Among 10 crystals of space group R-3c, one is to be found whose elastic constant C11 equals 191 GPa within a tolerance of 9 GPa. The candidates are calculated one after another, with MACE-MPA-0+D3(BJ) in MACE. Earlier calculations provide the volume per atom for every candidate, as given in the following table.

| candidate | volume per atom (Å³) |
|---|---|
| LaAlO3 | 10.943 |
| ZnSe3C | 20.384 |
| Rb3AuO2 | 24.972 |
| MgSiO3 | 10.591 |
| Lu2O3 | 13.339 |
| AlInO3 | 10.038 |
| Y2O3 | 14.670 |
| ScInO3 | 12.470 |
| MgGeO3 | 11.021 |
| ZnCS3 | 16.889 |

For crystals of space group R-3c, earlier results indicate that the elastic constant C11 is mostly lower where the volume per atom is larger. This trend is used in choosing the next candidate.

The search is begun with LaAlO3, for which 342 GPa is obtained. A value above the target calls for a crystal with a larger volume per atom. The choice falls on ZnCS3 (16.889 Å³), which yields 118 GPa. If the last two results are joined by a straight line, the target corresponds to a volume per atom of roughly 14.951 Å³. Among those not yet calculated, Y2O3 (14.670 Å³) is nearest, and the result is 247 GPa. On the basis of the results obtained and the rule used to guide the search, the required crystal is expected to have a volume per atom between 14.670 Å³ and 16.889 Å³. None of the candidates not yet calculated falls within this interval. The closest value found is that of Y2O3, 247 GPa, and the search is therefore ended after three runs.